To find a crystal among 13 crystals of three elements whose effective hole mass equals 1.28 mₑ within 0.06 mₑ, we calculated the effective hole mass candidate by candidate using PBE+D3 in SIESTA 5.4.2.

The table below lists the band gap of each candidate, as known from earlier calculations.

| candidate | band gap (eV) |
|---|---|
| GaBiO3 (R-3c) | 2.364 |
| MgHgS2 (R3m) | 0.932 |
| LiNO3 (R3m) | 2.213 |
| B2PN (Amm2) | 0.374 |
| LiAuO (I4/mmm) | 0.948 |
| La2TeS2 (I4/mmm) | 1.042 |
| Al2AsP (R3m) | 1.413 |
| CsAgF2 (P4/mmm) | 1.619 |
| HgPbSe2 (P3m1) | 0.556 |
| Zn3CdP8 (C222) | 0.739 |
| Ag3BiO3 (R3c) | 1.455 |
| NaLaO2 (R-3m) | 4.029 |
| Ga2SeS (P6_3mc) | 1.009 |

The choice of candidates was guided by earlier results for crystals of three elements, in which a larger band gap mostly goes together with a larger effective hole mass.

For the first candidate, La2TeS2, we obtain an effective hole mass of 0.36 mₑ.

As the value lies below the target, the search continued with GaBiO3, which has a larger band gap of 2.364 eV and gives 0.99 mₑ.

The value falls short of the target, and we therefore selected NaLaO2, whose band gap of 4.029 eV is larger. Its calculation gives 1.26 mₑ.

With agreement within the tolerance, this crystal is the one sought, found after three runs.